# Crystals of space group Pm-3m: screening by bulk modulus

Goal: find, among 14 crystals of space group Pm-3m, a crystal whose bulk modulus is 153 GPa within 10 GPa. Calculations use PET-OMAD-S in UPET 0.3.1, one candidate at a time.

Earlier calculations already give the volume per atom of every candidate, listed below.

```
candidate	volume per atom (Å³)
Ti3GaN4	9.36
Li4I3Br	24.34
Li2AgBi	18.46
Na3LiH4	12.48
Ba3PbTe4	39.93
Zr3TiC4	12.09
Rb4IF3	32.42
La4P3Te	28.49
Ti3InN4	10.20
Ni3PtSi8	13.81
YGa3N4	11.05
Sc4Sb3As	23.36
Zr3InN4	12.08
TiTa3C4	10.70
```

Earlier results for crystals of space group Pm-3m show that those with a larger volume per atom mostly have a lower bulk modulus. This guides the choice among the candidates.

1. For La4P3Te, the first candidate, the calculated bulk modulus is 79 GPa.
2. Since this falls short, a candidate with a smaller volume per atom is chosen: Sc4Sb3As (23.36 Å³), which returns 74 GPa.
3. So the rule of thumb fails for Sc4Sb3As, whose result moved away from the target. Other factors besides volume per atom are at work, and the search continues. With the value too low, Li2AgBi comes next for its smaller volume per atom of 18.46 Å³, and it gives 42 GPa.
4. Li2AgBi moves the value away from the target, contrary to the rule of thumb. The volume per atom alone does not decide the outcome, so the search continues. With the value too low, Ti3GaN4 comes next for its smaller volume per atom of 9.36 Å³, and it gives 313 GPa.
5. The linear estimate from the last two results is a volume per atom of about 14.73 Å³. Of the crystals left, Ni3PtSi8, at 13.81 Å³, is nearest, and it gives 150 GPa.

Close enough to 153 GPa. This crystal is the one, found after five runs.